I want to find which of 12 crystals of two elements has a phonon-limited resistivity at 300 K of 5 μΩ cm, within 1 μΩ cm. I calculate the phonon-limited resistivity at 300 K one candidate at a time with r2SCAN in the unnamed plane-wave code. For reference, here is the Drude plasma energy of every candidate from earlier calculations.

```
candidate	structure	Drude plasma energy (eV)
Pt3Rh	Cmmm	7.97
Pt3W	I4/mmm	5.17
NbB2	I4_1/amd	8.23
PdRh2	Immm	6.73
ScHf5	P-62m	3.41
Ag3Au	I4/mmm	8.41
Ag3Pt	Cu3Au type	7.13
Al2Cu	I4/mcm	8.64
InAg	WC type	7.57
WMo3	Immm	8.00
Ni4Mo	I4/m	3.26
Pt3Rh	P4/mmm	7.53
```

Among crystals of two elements, a higher Drude plasma energy has mostly gone with a lower phonon-limited resistivity at 300 K in earlier results, so I let that guide which candidate to try.

The first run, on Pt3Rh (P4/mmm), gives 12 μΩ cm. The result is too high. Next is Al2Cu, whose Drude plasma energy is higher at 8.64 eV, and it gives 5 μΩ cm. The result is close enough to 5 μΩ cm, which makes this the crystal I was after.